Among 13 crystals that contain magnesium, I looked for one with a Young's modulus of 206.90 GPa, within 6.00 GPa. I calculated the Young's modulus with SevenNet-0 in SevenNet 0.13.0, one candidate at a time.

For reference, this table shows the volume per atom of each candidate from earlier calculations.

\begin{tabular}{lrr}
\hline
candidate & structure & volume per atom (Å³) \\
\hline
MgGeN2 & P2\_1/c & 12.643 \\
MgZn4CdO6 & P3m1 & 13.090 \\
MgScGaO4 & R3m & 11.592 \\
Mg3Zn2CdSe3S3 & P31m & 24.330 \\
Mg6TeSeS4 & P3m1 & 25.413 \\
Mg2Zn2SiGeO8 & Imm2 & 10.217 \\
MgAuSn & P6\_3mc & 22.874 \\
Mg2SiGeSe6 & R3 & 22.438 \\
Mg3HgS4 & P3m1 & 24.080 \\
MgCdNF & P3m1 & 15.830 \\
MgHfO3 & R-3 & 11.715 \\
MgZnGaCuS4 & I-4 & 20.348 \\
Mg4CdS5 & R3m & 23.725 \\
\hline
\end{tabular}

In my earlier results for crystals that contain magnesium, those with a larger volume per atom mostly have a lower Young's modulus. I used this to guide the choice, but only within crystals that contain magnesium. For the first candidate, Mg6TeSeS4, I obtained 43.31 GPa. The value lies below the target, so I went on to Mg2Zn2SiGeO8, whose volume per atom is smaller (10.217 Å³). It gave 208.72 GPa. With this result within the tolerance, the search is over after two runs, and this is the crystal I was after.